Goal: find a crystal among 11 crystals of space group Pm with a band gap of 4.06 eV ± 0.10 eV. Each candidate gets its own HSEsol run in VASP 6.6.1. Structures: relaxed earlier with r2SCAN, then used as they were.

Each candidate's mean atomic mass is already available. The list:

```
candidate   mean atomic mass (u)
ZrWO5                         51
HfTiMo2N2                     74
Al4In2As5P                    62
SiGe5N8                       36
CuAg3P4Se4                    69
In6As5P                       91
ZnAl2SnN4                     37
Si7Sn                         39
ZrTa3Si3Ge                    99
Ta2NbVO10                     48
Ga5Tl3C6                      74
```

Past results on crystals of space group Pm point one way. A higher mean atomic mass usually comes with a smaller band gap, and that helps decide what to try. I started with HfTiMo2N2, which gives a band gap of 0.00 eV. Too low. Going to a lower mean atomic mass, I picked SiGe5N8 (36 u), which gives 4.06 eV. This crystal fits the target of 4.06 eV. The search ends here.